# Tuning the effective hole mass of Ge7SnSe8 (Cm): a search over biaxial strain in the (001) plane

To find the biaxial strain in the (001) plane giving Ge7SnSe8 (Cm) an effective hole mass of 0.51 mₑ (tolerance 0.01 mₑ), a series of rVV10 calculations was carried out in the unnamed code. The settings open to calculation are limited to 0, +0.8, +1.6 and +2.4 %.

The initial calculation, at 0 %, returns 0.41 mₑ. A value below the target from the first run, taken at an end of the range, leaves only one direction open. Next in that direction is +0.8 %, with a result of 0.47 mₑ. The last two runs, joined by a straight line, reach the target at approximately +1.33 %. The next run is therefore at +1.6 %, which gives 0.51 mₑ. This lies within the tolerance, so the search ends here.